**Finding the strain along [0001] under uniaxial stress that gives Zr2HfNbN4 (R3m) a target density**

The question is at which strain along [0001] under uniaxial stress the density of Zr2HfNbN4 (R3m) reaches 9.381 g/cm³, within 0.005 g/cm³. I answered it with PBEsol calculations in VASP. The settings available are -1.5, -0.75, 0, +0.75 and +1.5 %. No other values can be run.

The run at 0 % is the starting point, and it yields 9.329 g/cm³. At this point the result is too low. The physics helps here: stretching a crystal usually lowers its density. So −0.75 % is the sensible next step, and it returns 9.354 g/cm³.

A linear estimate from the last two runs says about −1.56 %. So the next run is at −1.5 %, the nearest available, giving 9.380 g/cm³. That is within the tolerance, so the search stops here.